The task was to find the thickness of a film with (11-20) faces that brought the electron affinity of GaAlN2 (P3m1) to 4.14 eV, within 0.02 eV. Each run was an LDA calculation done in SIESTA 5.4.2. As a first step, done beforehand, the crystal structures had been relaxed with PBE. We could only run calculations at 4.8, 6.3, 7.9 and 9.5 Å, so we limited the search to these settings.

The first run, at 7.9 Å, gave 3.84 eV.

We were below the target and did not yet know the direction, so we tested 4.8 Å. The result was 4.15 eV.

This was within the tolerance, so the search stopped here.